# Target electron affinity within films with (110) faces

This search goes through 9 films with (110) faces, one at a time, until one shows an electron affinity of 2.441 eV within 0.100 eV. Method: PBEsol in SIESTA.

Earlier calculations give the band gap of every candidate:

| candidate | crystal structure | film | band gap (eV) |
|---|---|---|---|
| Na2Se3(110) | Cmc2_1 | 17.3 Å | 0.7 |
| CuCl(110) | zinc blende | 3.8 Å | 1.9 |
| Sn2H(110) | – | 9 Å, H-capped, H at the surface | 0.4 |
| Ti3Sn3Se2S10(110) | – | 8 Å, Se at the surface | 0.5 |
| SiC(110) | zinc blende | 4.6 Å, H-capped | 2.6 |
| ZnSe(110) | zinc blende | 10.1 Å | 2.0 |
| KCl(110) | CsCl type | 7.9 Å | 4.6 |
| TiSnS4(110) | – | 8 Å, S at the surface | 0.5 |
| BaTe(110) | rock salt | 7.4 Å | 1.0 |

In films with (110) faces, band gap is a useful guide, since earlier results mostly pair a larger band gap with a smaller electron affinity.

The search begins with Na2Se3(110), whose electron affinity is 3.964 eV.

The value lies above the target. A larger band gap is called for, and CuCl(110), at 1.9 eV, gives 3.126 eV.

Linear estimate from the last two results: a band gap of about 2.9 eV. Next is SiC(110) (2.6 eV), the closest left, with 2.681 eV.

Since the value is too high, KCl(110) is tried next for its larger band gap of 4.6 eV. It gives 0.548 eV.

Search closed without a match. The results so far and the search rule put the wanted band gap between 2.6 eV and 4.6 eV, but no untried candidate falls in that range. Closest: SiC(110), at 2.681 eV.